This section determines the strain along [010] under uniaxial stress that brings the transverse strain of NiSi (Pnma) to -0.490 %, to within 0.050 %, using SevenNet-0 as implemented in SevenNet. Calculations are available only at the settings -1, -0.5, +0.5 and +1 %.

A first calculation at -1 % gives a value of 0.479 %.

It is established that a crystal that is stretched in one direction usually shrinks across it. Since the value so far is too high, the search moved to +0.5 %, where the calculation gave -0.241 %.

A straight line fitted to the previous two runs crosses the target at about +1.02 %. The next calculation uses the closest available setting, +1 %, and yields -0.478 %.

This is close enough to the target of -0.490 %, and the search stops.